Adjusting biaxial strain in its plane to bring Mo2Se3S (single layer) to a target minimum direct gap

Target for Mo2Se3S (single layer): a minimum direct gap of 1.38 eV, within 0.02 eV. I vary the biaxial strain in its plane and calculate each setting with GFN1-xTB in tblite 0.8.0. The settings available to me are -1.5, -0.75, 0, +0.75 and +1.5 %, and no others.

Run 1, at 0 %, gives 1.34 eV. That is too low, and one run does not tell me which way to move, so I try -0.75 % next. It gives 1.43 eV. I end the search without a match. 1.38 eV lies between the results for -0.75 % and 0 %, which are neighbours, yet both miss by more than the tolerance. 0 % comes nearest with 1.34 eV. Interpolating linearly between them, I would expect 1.38 eV at about -0.33 %.